At which biaxial strain in the (001) plane does VAl3 (I4/mmm) attain a mean nearest-neighbour distance of 2.7159 Å, within a tolerance of 0.0050 Å? Calculations with LDA in GPAW 26.7.0 are used to answer this. The set of admissible settings is restricted to 0, +1.2, +2.4 and +3.6 %.

Starting at +2.4 %, the value obtained is 2.6843 Å. With the value too low, the relation that stretching a crystal usually moves its atoms apart determines the side on which to continue. The run at +3.6 % returns 2.7157 Å. The deviation from 2.7159 Å is within the tolerance. The search is therefore complete after two runs.